The question is which of 13 films with (11-20) faces that contain phosphorus reaches an ionisation energy of 5.57 eV, give or take 0.02 eV. Each candidate gets its own r2SCAN calculation in the unnamed plane-wave code. Before any of this, the crystal structures were relaxed using PBEsol.

For each candidate, the band gap is already known from earlier calculations, as shown in the table.

```
candidate,crystal structure,film,band gap (eV)
In2AsP(11-20),R3m,8.5 Å,1.42
Ga3SbAsP(11-20),P3m1,4.1 Å,1.74
AlInSbP(11-20),R3m,4.2 Å,1.99
In5As3P2(11-20),R3m,8.5 Å,1.37
AsP(11-20),–,"9 Å, As at the surface",0.31
AlB2AsP2(11-20),P3m1,6.7 Å,0.52
ScP(11-20),P6_3/mmc,3.7 Å,1.23
In2TlP3(11-20),P3m1,6.3 Å,0.87
Al4SbP3(11-20),R3m,4.0 Å,2.25
In4As2PN(11-20),R3m,10.2 Å,0.60
CaCdGeP2(11-20),P6_3mc,4.0 Å,0.67
AlIn4Sb2P3(11-20),R3m,8.6 Å,1.31
Ga5AsP4(11-20),R3m,3.9 Å,2.04
```

Looking at earlier results for films with (11-20) faces that contain phosphorus, we see that a larger band gap usually comes with a higher ionisation energy. That tells us where to look.

The first candidate is Al4SbP3(11-20), which gives 5.93 eV. Too high. Next is In2AsP(11-20), whose band gap is smaller at 1.42 eV, and it gives 5.30 eV. A straight line through the last two results puts the target at a band gap of about 1.78 eV. The closest remaining candidate is Ga3SbAsP(11-20), at 1.74 eV, and it gives 5.40 eV. This is too low. A crystal with a larger band gap is next. This is Ga5AsP4(11-20), with a band gap of 2.04 eV. It gives 5.72 eV. From a straight line through the last two results, the target sits at about 1.90 eV in band gap. Nearest of the remaining candidates is AlInSbP(11-20) (1.99 eV), which gives 5.58 eV. So this is the crystal we were looking for.